Status of the search among crystals with the cubic perovskite structure that contain fluorine for a wanted Debye temperature

My aim is a crystal among 13 crystals with the cubic perovskite structure that contain fluorine with a Debye temperature of 269.92 K, give or take 8.00 K. I run PBEsol calculations in VASP 6.6.1 for one candidate after another.

The table below gives the mean nearest-neighbour distance of each candidate, as known from earlier calculations.

| candidate | mean nearest-neighbour distance (Å) |
|---|---|
| RbCdF3 | 2.3942 |
| KPdF3 | 2.2862 |
| BaLiF3 | 2.1412 |
| KNiF3 | 2.1657 |
| CsPbF3 | 2.6040 |
| CsCdF3 | 2.4207 |
| KPbF3 | 2.5806 |
| NaZnF3 | 2.1640 |
| RbZnF3 | 2.2256 |
| KFeF3 | 2.2115 |
| CsSrF3 | 2.5687 |
| NaCdF3 | 2.3645 |
| KCoF3 | 2.1806 |

I used a trend from earlier results for crystals with the cubic perovskite structure that contain fluorine. Those with a larger mean nearest-neighbour distance mostly have a lower Debye temperature. I started with RbZnF3. Its Debye temperature comes out as 383.03 K. Above target, so the next candidate is CsCdF3, with a larger mean nearest-neighbour distance of 2.4207 Å. It gives 276.94 K. This crystal meets the target of 269.92 K, and I stopped the search here.